Among 11 crystals that contain scandium, a crystal with a band gap of 0.450 eV, within 0.050 eV, is sought. Candidates are calculated one after another with r2SCAN, using GPAW 26.7.0.

The formation energy of each candidate is known from earlier calculations and is listed below.

```
candidate           formation energy (eV/atom)
ScCr2CuS4 (P4/mmm)                     -0.7548
YScN2 (C2)                             -2.0262
ScHf5 (P-62m)                          -0.0119
ScAl8Cu4 (I4/mmm)                      -0.3091
YSc4InN6 (C2/m)                        -1.7374
Y6ScAlN8 (P2/m)                        -1.8142
YSc2AlN4 (Cmme)                        -1.7262
ScPb2BiO6 (Amm2)                       -1.7503
ScCuSn2O6 (Amm2)                       -1.7421
ScTaO4 (I4_1md)                        -3.4540
ScZr5GaTe2 (Amm2)                      -0.7486
```

Earlier results for crystals that contain scandium show that those with a higher formation energy mostly have a smaller band gap. This guides the choice of candidates.

The first calculation concerns ScPb2BiO6. Its band gap comes out at 0.161 eV.

As the value is too low, a candidate with a lower formation energy is selected, namely YScN2, with -2.0262 eV/atom. Its result is 0.486 eV.

The crystal thus meets the target of 0.450 eV, and the search concludes.